Here is the search for a minimum direct gap of 1.1 eV, within 0.2 eV, among 17 crystals of three elements. The minimum direct gap was calculated for one candidate at a time, with PBEsol in VASP. I should mention that the crystal structures were relaxed beforehand with PBE, not with the method used here.

The mean atomic mass of each candidate, which was already available, is shown in the table that follows.

```
candidate,structure,mean atomic mass (u)
W3TeO12,Pmmm,54.44
BaSb2O6,P-31m,52.98
AlHO2,Pnma,15.00
Pb6SeS5,P-3m1,123.54
GeSnO4,P2_1/c,42.56
AgAu3S2,C2/m,127.15
Zr3HfO8,C222,48.35
Ge2TeS,Cm,76.23
Si2SnC3,Cm,35.15
Si7SnC8,Pm,25.71
Cd3Te2S,I-4m2,104.08
ZnWO4,P2/c,52.20
Ca2ClF3,R3m,28.77
ScAlN2,P4/mmm,24.99
Pb2TeSe,R-3m,155.24
HfZnF6,Fm-3m,44.73
LiAgO,I4/mmm,43.60
```

Within crystals of three elements, earlier results point to a smaller minimum direct gap for those with a higher mean atomic mass in most cases, so I used that as a guide.

1. The search began with Pb2TeSe, giving 0.6 eV.
2. Too low, so I moved to a crystal with a lower mean atomic mass, namely AgAu3S2 (127.15 u), which gave 0.5 eV.
3. With AgAu3S2 the search went backwards, despite the rule of thumb, so the mean atomic mass evidently isn't everything. Being below the target, this pointed towards a lower mean atomic mass, so I took Cd3Te2S next, with a mean atomic mass of 104.08 u, and got 0.4 eV.
4. The result for Cd3Te2S moved away from the target, against the rule of thumb, so the mean atomic mass is clearly not all that counts. Since the result is below the target, I picked Ge2TeS, whose mean atomic mass is lower, at 76.23 u. It came out at 0.6 eV.
5. The value falls short, which calls for a lower mean atomic mass. W3TeO12, with 54.44 u, gave 1.2 eV.

This crystal fits the target, so no further candidates needed checking.